## Co5Pd2 (R-3m): setting the lattice parameter a by means of share of Pd replaced by Ag

Calculations with MACE-MPA-0 in MACE 0.3.16 are carried out at several settings of share of Pd replaced by Ag in order to determine where the lattice parameter a of Co5Pd2 (R-3m) reaches 4.5797 Å, within 0.0020 Å. Calculations are available only at the following settings: 0, 25, 50, 75 and 100 %.

A first calculation is carried out at 25 %. It gives 4.5579 Å.

As the value is too low and its dependence on the setting is not yet known, the next run is made at 75 %, with the result 4.5801 Å.

The result matches the target within the tolerance, and the workflow stops after two runs.

The setting at which the value would equal 4.5797 Å exactly is, by interpolation, about 74.1 %.